Task: find the share of Si replaced by Ga at which the lattice parameter b of Si5Ge2C3 (Cm) reaches 3.2268 Å, within 0.0090 Å. Calculations use r2SCAN in VASP. The available settings are limited to 0, 6.67, 10 and 20 %, and no runs are possible in between.

The first run, at 20 %, gives 3.1073 Å.
With 10 %, the next run gives 3.2021 Å. This follows from the first run, which used the outermost setting and returned a value that was too low, so only one side of the range was left to search.
Fitting a straight line to the last two results puts the target near 7.4 %. A run at 6.67 %, the nearest available setting, yields 3.2241 Å.
The search ends here, since the result is close enough to the target. Total: three runs.